The question addressed here is at which strain along [0001] under uniaxial stress the maximum zone-centre phonon frequency without LO shift of HfN (NiAs type) reaches 670 cm⁻¹, within 3 cm⁻¹. It is answered by PBE calculations in CP2K. Only the settings -1.6, -0.8, 0, +0.8 and +1.6 % are accessible to the calculations.

The first run, at -1.6 %, gives 676 cm⁻¹. The search began at an extreme of the available settings. The value obtained there was too high, which leaves only settings on one side. Of these, 0 % is taken next and gives 647 cm⁻¹.

Since the results at -1.6 % and 0 % bracket the target, an intermediate setting, -0.8 %, is chosen next. The value there is 661 cm⁻¹. No available setting meets the tolerance. The neighbouring settings -1.6 % and -0.8 % bracket the target of 670 cm⁻¹, and of these -1.6 % comes closest, with 676 cm⁻¹. Interpolating linearly between them gives an estimate of about -1.28 %.